Which of 9 crystals that contain silicon has a longitudinal speed of sound of 9.140 km/s, within 0.100 km/s? We calculate the longitudinal speed of sound for one candidate at a time with PET-OMat-S in UPET 0.3.1. The following table lists the mean nearest-neighbour distance for each candidate, taken from earlier calculations.

| candidate | structure | mean nearest-neighbour distance (Å) |
|---|---|---|
| LaZnSi | P6_3/mmc | 2.7205 |
| Ga2SiSe | I-42d | 2.4552 |
| ZnSiSb2 | I-42d | 2.6327 |
| Fe4Co2SiGe | Pmn2_1 | 2.4272 |
| Si3Sn2C3 | Cm | 1.9182 |
| ZrTiVSi6 | P2 | 2.5397 |
| CoNiPtSi6 | Imm2 | 2.3471 |
| LaYRe4Si2C2 | Amm2 | 2.2295 |
| Si3SnO8 | Immm | 1.8120 |

The search draws on earlier results for crystals that contain silicon, which show that a larger mean nearest-neighbour distance mostly comes with a lower longitudinal speed of sound. The search begins with CoNiPtSi6. Its longitudinal speed of sound comes out at 5.896 km/s. The result lies below the target. We move to a smaller mean nearest-neighbour distance and take Si3Sn2C3 (1.9182 Å), which yields 6.622 km/s. This is too low, so the next candidate has a smaller mean nearest-neighbour distance: Si3SnO8, at 1.8120 Å. It gives 9.126 km/s. That identifies the crystal in question, which ends the search after three runs.